The aim here is to find the strain along [001] under uniaxial stress at which Pd2SiGe (Pmn2_1) has a mean nearest-neighbour distance of 2.4654 Å, give or take 0.0005 Å, using calculations with PBEsol in VASP 6.6.1. The choice is limited, as the calculations can be carried out only at -0.75, 0, +0.75 and +1.5 %.

A first calculation at -0.75 % comes out at 2.4597 Å.

At this point the value is too low. It is well established that stretching a crystal usually moves its atoms apart, so +0.75 % is the sensible next step. It gives 2.4656 Å. That lies within the tolerance, and no further runs are needed.